The goal was to identify which of 9 crystals that contain tin has a Young's modulus of 198.8 GPa to within 7.0 GPa. For this purpose, the Young's modulus was calculated with SevenNet-0 in SevenNet 0.13.0, one candidate after another. The table below lists the volume per atom of each candidate, as known from earlier calculations.

```
candidate           volume per atom (Å³)
CuAu3Sn4 (C2/m)                     22.7
LaCeCu2Sn2 (P-6m2)                  24.1
BaGa4Sn (P3m1)                      25.0
Sn3PbS4 (Pm-3m)                     25.5
SiGe8Sn (Cm)                        24.5
Mg4Si2GeSnN8 (P1)                   12.0
Co3Cu3Sn2 (Pmm2)                    13.5
K2Si2Sn2O7 (P-3m1)                  16.5
SiGe2SnO8 (P2/m)                    10.0
```

Among crystals that contain tin, earlier results indicate that a larger volume per atom is mostly accompanied by a lower Young's modulus. This relation was used to select the next candidate.

The search started with CuAu3Sn4, whose Young's modulus comes out as 27.6 GPa.

The value falls short of the target, and we therefore selected Mg4Si2GeSnN8, whose volume per atom of 12.0 Å³ is smaller. Its calculation gives 197.7 GPa.

With agreement within the tolerance, this crystal is the one sought, found after two runs.